### Progress on finding a wanted ionisation energy among films with (11-20) faces

We search 12 films with (11-20) faces for one with an ionisation energy of 5.72 eV, within 0.04 eV, and calculate the ionisation energy with PBE+D3(BJ) in GPAW for one candidate at a time. The crystal structures come from an earlier relaxation with PBE. For each candidate, the band gap is already known from earlier calculations:

```
candidate	crystal structure	film	band gap (eV)
Al3As2P(11-20)	P3m1	6.0 Å	0.35
GaInSbP(11-20)	P3m1	8.5 Å	0.97
CaClF(11-20)	P6_3/mmc	3.9 Å	5.33
Al3Sb2As(11-20)	P3m1	8.6 Å	0.87
Ga2PN(11-20)	R3m	3.6 Å	2.28
CuCl(11-20)	wurtzite	7.6 Å	1.44
AlGaAsN(11-20)	P3m1	5.4 Å	0.48
GaBAs2(11-20)	R3m	11.2 Å	0.37
MgCd2Te3(11-20)	P3m1	7.0 Å	1.80
CaCd2As2(11-20)	P-3m1	8.9 Å	0.39
Be3Se2O(11-20)	–	11 Å, O at the surface	3.17
Cd2Si2SbAs3(11-20)	–	8 Å, Sb at the surface	0.26
```

Earlier results for films with (11-20) faces show that those with a larger band gap mostly have a higher ionisation energy, and this guides the choice.

First we calculate GaInSbP(11-20) and obtain 4.71 eV. The last value lies below the target, so the next candidate needs a larger band gap. We choose Ga2PN(11-20) (2.28 eV), which gives 5.69 eV. With this result the crystal matches 5.72 eV, and the search stops after two runs.